Among 10 crystals of space group P-6m2 that contain tellurium, we look for a mean nearest-neighbour distance of 2.9022 Å within 0.0080 Å, running rev-vdW-DF2 calculations in VASP for one candidate at a time. We already know the mean atomic mass of all candidates, as the following table shows.

```json
[
  {"candidate": "GaTe", "mean atomic mass (u)": 98.7},
  {"candidate": "TiReMo2Te8", "mean atomic mass (u)": 120.6},
  {"candidate": "HfTeSe", "mean atomic mass (u)": 128.4},
  {"candidate": "WMoTe2Se2", "mean atomic mass (u)": 115.5},
  {"candidate": "ReSnTe4", "mean atomic mass (u)": 135.9},
  {"candidate": "MoSnTe2S2", "mean atomic mass (u)": 89.0},
  {"candidate": "TiTeSe", "mean atomic mass (u)": 84.8},
  {"candidate": "VCoTe4", "mean atomic mass (u)": 103.4},
  {"candidate": "ZrTeSe", "mean atomic mass (u)": 99.3},
  {"candidate": "NbTeSe", "mean atomic mass (u)": 99.8}
]
```

Earlier results for crystals of space group P-6m2 that contain tellurium show that those with a higher mean atomic mass mostly have a larger mean nearest-neighbour distance, and this guides the choice.

For ZrTeSe, the first candidate, we get 2.8202 Å. We are below the target and move to a higher mean atomic mass: WMoTe2Se2, at 115.5 u, yields 2.6427 Å. For WMoTe2Se2, the value moves the wrong way despite its mean atomic mass. So mean atomic mass is not the only factor, and the search continues. To bring the value up, we take ReSnTe4, a crystal with a higher mean atomic mass of 135.9 u. The result is 2.9049 Å. With this result the crystal matches 2.9022 Å, and the search stops after three runs.